Calculations with PET-MAD-S 1.6+D3(BJ) (UPET 0.3.1) were run on one candidate after the other to find which of 12 crystals that contain bismuth has a maximum zone-centre phonon frequency without LO shift of 744.39 cm⁻¹, with a tolerance of 20.00 cm⁻¹.

From earlier calculations, the volume per atom is already known for every candidate. These values are collected below.

| candidate | structure | volume per atom (Å³) |
|---|---|---|
| BiSbS3 | R3m | 24.964 |
| Sc2BiN3 | Immm | 12.919 |
| BiSb3Te2Se4 | Cm | 29.279 |
| ScBi2SbTe6 | R3m | 33.000 |
| CaAlBiO | P6_3mc | 21.965 |
| Bi3SbTe3Se3 | Pm | 31.274 |
| ScBiTeSe2 | R3m | 27.915 |
| BiAsTe2Se | R3m | 29.561 |
| Bi4Te3S3 | Cm | 30.082 |
| K5AuBiP | P6_3mc | 35.572 |
| BiAsN2F2 | C2/c | 15.169 |
| BiSbS2I2 | Pmc2_1 | 30.472 |

The choice of candidates was guided by earlier results for crystals that contain bismuth, in which those with a larger volume per atom mostly show a lower maximum zone-centre phonon frequency without LO shift.

For BiSbS2I2, the first candidate, the result is 310.87 cm⁻¹. Below target. Next is BiAsN2F2, chosen for its smaller volume per atom (15.169 Å³), with the result 905.75 cm⁻¹. From a straight line through the two most recent results, the target corresponds to a volume per atom of roughly 19.320 Å³. The nearest remaining candidate, CaAlBiO (21.965 Å³), gives 752.86 cm⁻¹. The search thus ends with this crystal, which meets the target within the tolerance.